## Setting the mean nearest-neighbour distance of FeS2 (Pa-3) by pressure

Task: find the pressure at which the mean nearest-neighbour distance of FeS2 (Pa-3) reaches 2.1734 Å, within 0.0030 Å. Calculations use PBE in GPAW. The calculations cover 0, 5, 10, 15 and 20 GPa. No other settings are available.

Run 1 at 20 GPa gives 2.1539 Å. The value so far is too low. Since pressure usually brings the atoms closer together, the next setting is 10 GPa. It gives 2.1827 Å. A straight line through the last two runs reaches the target at about 13.2 GPa. The nearest available setting is 15 GPa. It gives 2.1676 Å. The search ends without a match. 10 GPa and 15 GPa are neighbours, and their results bracket 2.1734 Å. Both miss the tolerance. The closest is 15 GPa at 2.1676 Å. Linear interpolation puts the target near 13.1 GPa.